The question was which of 9 crystals of space group R3m came to a minimum optical phonon frequency of 22.0 cm⁻¹, within 2.0 cm⁻¹. Candidates were calculated one after the other with PET-OMat-S+D3(BJ) in UPET.

The volume per atom of each candidate was already known from earlier calculations:

| candidate | volume per atom (Å³) |
|---|---|
| ScSb3Te4Se2 | 29.205 |
| Sb2TeSe2 | 28.115 |
| Al2Ga2InP5 | 21.219 |
| SnSb2Te2Se2 | 29.018 |
| In4As3P | 27.815 |
| KLaBrN | 24.915 |
| LiYNCl | 15.774 |
| In2O3 | 13.721 |
| AlIn3Sb3N | 27.313 |

The next candidate was chosen using earlier results for crystals of space group R3m, in which a larger volume per atom mostly came with a lower minimum optical phonon frequency.

First candidate: In4As3P. Its minimum optical phonon frequency came out as 34.4 cm⁻¹. Since the value was too high, the next candidate needed a larger volume per atom. ScSb3Te4Se2, at 29.205 Å³, was run and gave 22.2 cm⁻¹. The value fell within the tolerance, so the search ended with this crystal.